Target: a volume per atom of 12.714 Å³ for NiSi2 (fluorite), within 0.060 Å³. The setting to vary is the pressure. All runs use PBEsol in the unnamed code. The search is limited to 0, 5, 10, 15 and 20 GPa. Runs cannot be made at any other setting.

The search starts at 0 GPa. The result is 13.049 Å³. The value so far is too high. It is known that pressure lowers the volume per atom. The next setting is therefore 5 GPa. It gives 12.676 Å³. That is close enough to 12.714 Å³. No further runs are needed. Interpolated between the runs, the value would be exactly 12.714 Å³ at about 4.49 GPa.